### Search over strain along [1-100] under uniaxial stress for a set volume per atom in HfS2 (CdI2 type)

The aim is to find the strain along [1-100] under uniaxial stress at which the volume per atom of HfS2 (CdI2 type) reaches 22.329 Å³, to within 0.020 Å³. Calculations with r2SCAN+D3(BJ) in VASP are used for this. The available settings are limited to 0, +1, +2 and +3 %.

Starting at 0 % gives 22.180 Å³. Because stretching a crystal usually gives it more volume, a value that is too low points towards +1 %. That setting yields 22.324 Å³. That meets the target of 22.329 Å³ within the tolerance, and the search stops after two runs.